The aim of this series of runs is to find the biaxial strain in the (110) plane at which the density of PbSe (rock salt) reaches 8.60 g/cm³, within 0.03 g/cm³. Each run is a PBEsol calculation in VASP. Because runs are possible only at -2.4, -1.2, 0, +1.2 and +2.4 %, any setting outside this list lies beyond what the data set can address.

The first run, at −1.2 %, gives 8.49 g/cm³. The result up to here was too low. Given that stretching a crystal usually lowers its density, the appropriate next setting was −2.4 %, and it gave 8.62 g/cm³. As this lies within the tolerance of the target, the search ended at this point.